There are 10 crystals of space group Cm to choose from. The aim is a minimum direct gap of 0.909 eV, within 0.080 eV. Candidates are calculated one after the other with PBE in CP2K.

We already know the mean atomic mass of all candidates. It is listed below.

| candidate | mean atomic mass (u) |
|---|---|
| YScGa4N6 | 41.4 |
| Y2SiGeO7 | 35.5 |
| Al2InBN4 | 29.5 |
| CdSn5O6 | 66.8 |
| ScGaO3 | 32.5 |
| Ga3In2As2P3 | 68.2 |
| ZrTa2HgO8 | 65.1 |
| ScGaIn2N4 | 50.0 |
| ScZn2Al3O8 | 27.5 |
| La4S5O | 73.2 |

The choice is guided by a trend. For crystals of space group Cm, those with a higher mean atomic mass mostly show a smaller minimum direct gap.

1. We begin with ScZn2Al3O8. The result is 2.787 eV.
2. The value is too high. A higher mean atomic mass is called for, so ScGaIn2N4 comes next (50.0 u). The result is 0.909 eV.

This is the crystal we were looking for.